TiTaC2 (P4/mmm): finding the right pressure for a target Fermi velocity

What pressure puts the Fermi velocity of TiTaC2 (P4/mmm) at 7.14 ×10⁵ m/s? Within 0.01 ×10⁵ m/s is good enough. We try settings one by one with PBEsol in SIESTA. The choices are 0, 5, 10 and 15 GPa. Those are the only settings we can run.

First run: 0 GPa. Result: 7.07 ×10⁵ m/s. The first run used the extreme setting. Its value came out too low. That leaves one direction. We try 10 GPa and get 7.21 ×10⁵ m/s. Draw a straight line through the last two runs. It hits the target at about 5.0 GPa. The nearest setting we can use is 5 GPa. There we get 7.14 ×10⁵ m/s. That is within the tolerance. We stop here.